Out of 8 crystals of two elements, we want the one with a volume per atom of 10.33 Å³ within 0.60 Å³. The volume per atom comes from MS2 calculations in VASP, done candidate by candidate. The candidates and their known mean atomic mass are listed in the table below.

```json
[
  {"candidate": "BeO", "structure": "wurtzite", "mean atomic mass (u)": 12.51},
  {"candidate": "WMo2", "structure": "P4/mmm", "mean atomic mass (u)": 125.25},
  {"candidate": "Nb3Sn", "structure": "Pm-3n", "mean atomic mass (u)": 99.36},
  {"candidate": "HfN", "structure": "wurtzite", "mean atomic mass (u)": 96.25},
  {"candidate": "LaZn", "structure": "CsCl type", "mean atomic mass (u)": 102.14},
  {"candidate": "CoSi", "structure": "P2_13", "mean atomic mass (u)": 43.51},
  {"candidate": "AlRu", "structure": "P2_13", "mean atomic mass (u)": 64.03},
  {"candidate": "CsBr", "structure": "CsCl type", "mean atomic mass (u)": 106.41}
]
```

Earlier results tell us that for crystals of two elements, the volume per atom is mostly larger when the mean atomic mass is higher. That guides the choice here.

We begin with WMo2 and obtain 15.62 Å³.

Too high. The next candidate is CsBr, with a lower mean atomic mass of 106.41 u, and it gives 40.55 Å³.

The result for CsBr moved away from the target, against the rule of thumb, so the mean atomic mass is not all that counts. We carry on with the search. To bring the value down we choose a lower mean atomic mass: BeO has 12.51 u and gives 6.82 Å³.

Since we fell short, we look for a higher mean atomic mass. CoSi, at 43.51 u, gives 10.49 Å³.

This is close enough to the target of 10.33 Å³, and the search ends with this crystal after four runs.